# Choosing a crystal with a set volume per atom from a group of crystals of space group P4/mmm

I wanted to find out which of 13 crystals of space group P4/mmm had a volume per atom of 17.86 Å³, within 1.00 Å³. The candidates were calculated one at a time with PBEsol in GPAW 26.7.0. The table below gives the mean atomic mass of every candidate, which was known before the search.

```
candidate,mean atomic mass (u)
CaZr2SnO6,43.72
Cs2KTeH,86.71
Ba3GeSe4,100.06
Mg2VFeO6,25.14
MgAg5P,84.95
ZrNbN2,53.04
RbVO2,42.10
Rb2CdPbI6,125.19
BaSr2Ti3O9,40.01
Nb2CuRu,87.61
MgZnS2,38.45
Ca2TaFeO6,41.29
Al4Co3Ru,48.22
```

Since earlier results for crystals of space group P4/mmm mostly paired a higher mean atomic mass with a larger volume per atom, this was used to decide which candidate to try. The search began with Cs2KTeH. Its volume per atom came out as 36.34 Å³. Because the result was too high, the search turned to a lower mean atomic mass. MgZnS2, with a mean atomic mass of 38.45 u, gave 16.59 Å³. The last two results, joined by a straight line, pointed to a mean atomic mass of about 41.55 u. The next candidate was therefore Ca2TaFeO6, with 41.29 u, and it gave 11.75 Å³. The result for Ca2TaFeO6 did not follow the rule of thumb and moved away from the target. Other factors besides the mean atomic mass must have played a part, and the search went on. Because the result was too low, the search turned to a higher mean atomic mass. ZrNbN2, with a mean atomic mass of 53.04 u, gave 11.06 Å³. For ZrNbN2, the result went the wrong way, against the rule of thumb. The mean atomic mass was therefore not the whole story, and the search continued. To bring the value up, a candidate with a higher mean atomic mass was needed. The choice was MgAg5P, at 84.95 u, and its result was 17.40 Å³. This was the crystal that was being looked for, so the search ended.